In this example, runs with PET-OMat-S+D3(BJ) in UPET are made at different settings of biaxial strain in the (0001) plane until the volume per atom of Mo4Se7S (P3m1) lies within 0.02 Å³ of 19.76 Å³. The admissible settings are -0.5, 0, +0.5 and +1 %, and no values between them are computed.

The search starts at 0 %. The result there is 19.46 Å³. Result so far: too low. Physical basis for the next step: stretching a crystal usually gives it more volume. Next setting: +0.5 %, giving 19.60 Å³.

A linear estimate gives about +1.07 %. The next run uses the nearest available setting, +1 %, and yields 19.75 Å³. The result lies within the tolerance of the target value, and the search stops after three runs.